Calculations with PBE, run in VASP, are used here to find which of 11 crystals that contain oxygen has a band gap of 3.62 eV, within a tolerance of 0.10 eV, testing one candidate at a time. Previous calculations have established the formation energy of every candidate. These values are collected in the following table.

| candidate | formation energy (eV/atom) |
|---|---|
| CsTi2InO6 (P4/mmm) | -2.175 |
| MgHgO2 (Amm2) | -1.309 |
| Zr2N2O (C2/m) | -2.096 |
| BaSrDyNbO6 (F-43m) | -3.032 |
| AlInHgO4 (R3m) | -1.618 |
| YTaO4 (C2/c) | -3.280 |
| Ag2PdO2 (Immm) | -0.218 |
| LiLaHf3PbO9 (P3m1) | -3.015 |
| BaFe2SnO6 (P4/mmm) | -1.472 |
| YNbO4 (C2/c) | -3.214 |
| MgPb2TeO6 (Fm-3m) | -1.460 |

Previous results for crystals that contain oxygen point to a pattern. Those with a higher formation energy tend to have a smaller band gap, and this pattern steers the search.

The first candidate is YTaO4, whose band gap comes out at 4.05 eV.

To bring the value down toward the target, we take BaSrDyNbO6, with a higher formation energy of -3.032 eV/atom. Its result is 0.00 eV.

Following a straight line through the latest pair of results gives a formation energy of about -3.254 eV/atom. At -3.214 eV/atom, YNbO4 is the closest candidate left, and it gives 3.67 eV.

The value now falls within the accepted range around the target, so this is the crystal the search was after.